Problem: for CoMo2 (fluorite), which pressure brings the Fermi velocity to 3.48 ×10⁵ m/s within 0.01 ×10⁵ m/s? Each trial is a PBE calculation in FLEUR MaX-R8.1. The geometries come from an earlier relaxation with another method, PBEsol. We may compute the crystal at 0, 4, 8 and 16 GPa and at no other setting.

At 0 GPa, the first run gives 3.34 ×10⁵ m/s.

Result of the first run: too low, at the end of the range. Hence the search continues on the one remaining side, with 8 GPa, which gives 3.48 ×10⁵ m/s.

Within tolerance at 8 GPa, with 3.48 ×10⁵ m/s. Total: two runs.